Here I looked for the pressure that gives TaGaNi3Cu3 (Pmmm) a mean nearest-neighbour distance of 2.4385 Å, allowing a deviation of 0.0020 Å. All runs used AM05 in VASP. One thing to be aware of is that the setting cannot be varied freely. Runs are possible at 0, 4, 8 and 12 GPa and at no other values.

I started at 8 GPa, which gives 2.4516 Å.

The current result is too high, and pressure usually brings the atoms closer together. Putting those two together, the next setting to try was 12 GPa. It gave 2.4375 Å. This is close enough to the target of 2.4385 Å, and the search ends after two runs.